The task is to tune the biaxial strain in the (010) plane for NbRuO4 (Cmmm) until its volume per atom is 11.576 Å³, give or take 0.040 Å³. Each run is a MACE-MPA-0 calculation in MACE 0.3.16. The setting is limited to a fixed set. It can take -1.5, 0, +1.5 and +3 %, and nothing in between.

Starting at 0 % gives 11.666 Å³. The value so far is too high. Since stretching a crystal usually gives it more volume, the next setting is -1.5 %. It gives 11.445 Å³. The neighbours -1.5 % and 0 % enclose the target of 11.576 Å³. Still, neither result is within the tolerance. The best available setting is 0 %, with 11.666 Å³. A linear estimate places the target at roughly -0.6 %.